## Selecting among crystals of space group P1 a crystal with a chosen minimum direct gap

We wish to identify which of 15 crystals of space group P1 comes within 0.100 eV of a minimum direct gap of 4.336 eV. Each candidate is calculated separately in VASP 6.6.1 with r2SCAN. Before we begin, we collect the known values of mean atomic mass for all candidates in a table.

```
candidate     mean atomic mass (u)
Zn2Si2SbAsP2                  55.7
ZrGe2S2O4                     40.5
Ba3SrMo4O16                   47.5
Hf3Si6Ge3N16                  40.9
Re2MoSe4                     112.0
V2SbAsO8                      35.5
Zn2Sn2SbAsP2                  78.4
Al2GaInSbP3                   56.6
ZrHf2SnO8                     57.9
Cu4SiGeS6                     45.6
CdHg5Te6                     156.7
Zn2Ge2SbAsP2                  66.8
TaNbO5                        50.6
Al2Ga4As3P3                   54.2
Li4AlGa3O8                    24.5
```

Earlier results for crystals of space group P1 show that those with a higher mean atomic mass mostly have a smaller minimum direct gap. We use this trend to guide our choice.

We begin with Al2Ga4As3P3. Its minimum direct gap comes out as 1.828 eV.

The result lies below the target. We therefore turn to V2SbAsO8, which has a lower mean atomic mass of 35.5 u, and obtain 1.603 eV.

The result for V2SbAsO8 has moved away from the target, contrary to the rule of thumb. This shows that the mean atomic mass is not the only factor that matters. We are below the target, so we look for a lower mean atomic mass. The choice falls on Li4AlGa3O8, with 24.5 u, which gives 4.361 eV.

Since the value lies within the tolerance, this is the crystal we set out to find. In total the search required three runs.